For TaNbC2 (P4/mmm), the strain along [110] under uniaxial stress that gives a maximum zone-centre phonon frequency without LO shift of 605.1 cm⁻¹, within 0.3 cm⁻¹, is sought with r2SCAN calculations in VASP 6.6.1. Available settings for runs: -0.75, 0, +0.75 and +1.5 %, and none in between.

A first calculation at +1.5 % yields 606.2 cm⁻¹.

The first run used the extreme setting and gave a value that is too high, so only settings on one side remain. The next is 0 %, which gives 601.3 cm⁻¹.

The target lies between the results at 0 % and +1.5 %, so +0.75 % is next. It gives 604.5 cm⁻¹.

The search ends without a match. The target of 605.1 cm⁻¹ falls between the results for +0.75 % and +1.5 %, both outside tolerance. +0.75 % comes closest with 604.5 cm⁻¹, and linear interpolation puts the target at about +1.01 %.